# Biaxial strain in the (0001) plane and the mean nearest-neighbour distance of CaMgTe2 (P3m1)

Target: a mean nearest-neighbour distance of 2.8717 Å (within 0.0008 Å) for CaMgTe2 (P3m1). The biaxial strain in the (0001) plane is varied and each setting is calculated with PET-MAD-S 1.6 in UPET 0.3.1. The entries for this crystal cover 0, +1.2, +2.4 and +3.6 % and no other settings.

First run: 0 %, giving 2.8594 Å.

The last result is too low. As stretching a crystal usually moves its atoms apart, the next candidate is +2.4 %, whose run gives 2.8717 Å.

This satisfies the tolerance. No more settings are tried.